For 11 crystals of space group R3m, the question is which one has an estimated Vickers hardness of 4.93 GPa, give or take 0.10 GPa. The estimated Vickers hardness of each candidate is calculated in turn with MACE-MPA-0 in MACE. For each candidate, the bulk modulus is already known from earlier calculations:

| candidate | bulk modulus (GPa) |
|---|---|
| Si9C | 88 |
| Ge4Sn | 63 |
| Al5AsP3N | 97 |
| AlGa3Sb3As | 51 |
| Al2In5Sb7 | 42 |
| Al2Ga3As2N3 | 93 |
| Al2Ga5As5P2 | 76 |
| Ga3InSbP3 | 66 |
| AlIn3Sb3As | 46 |
| GaIn4Sb3As2 | 45 |
| AlIn3SbAs3 | 52 |

Among crystals of space group R3m, a higher bulk modulus has mostly gone with a higher estimated Vickers hardness in earlier results, and the search uses this as a guide. Starting with Si9C, the calculation gives 6.80 GPa. With the result too high, Ge4Sn follows, having a lower bulk modulus of 63 GPa. It gives 4.45 GPa. Drawing a straight line through the last two points, the target lies near a bulk modulus of 68 GPa. The closest candidate left is Ga3InSbP3, at 66 GPa, with a result of 5.02 GPa. That makes it the crystal sought, and the search stops after three runs.